The question here is what share of P replaced by Sb brings the mean nearest-neighbour distance of GaP (zinc blende) to 2.365 Å, within 0.010 Å. Runs with PET-MAD-S 1.6 in UPET are used to find it. The data set contains runs for 0, 25, 50, 75 and 100 %, and for no other settings.

The search starts at 75 %, where the result is 2.514 Å. Since the value is too high and the direction is not yet known, a second run is made at 100 %. The result is 2.658 Å. Drawing a straight line through the last two results puts the target near 49 %. The closest setting that can be used is 50 %, and it gives 2.469 Å. A straight line through the last two runs reaches the target at about 22 %. The nearest available setting is 25 %, which gives 2.417 Å. The last two runs define a straight line that meets the target at about 0 %. The nearest setting available is 0 %, where the calculation gives 2.359 Å. Since this falls within the tolerance, the search is complete.

The following table gives each of these runs in turn, in the same order as they were carried out.

```json
[
  {"share replaced (%)": 75, "mean nearest-neighbour distance (Å)": 2.514},
  {"share replaced (%)": 100, "mean nearest-neighbour distance (Å)": 2.658},
  {"share replaced (%)": 50, "mean nearest-neighbour distance (Å)": 2.469},
  {"share replaced (%)": 25, "mean nearest-neighbour distance (Å)": 2.417},
  {"share replaced (%)": 0, "mean nearest-neighbour distance (Å)": 2.359}
]
```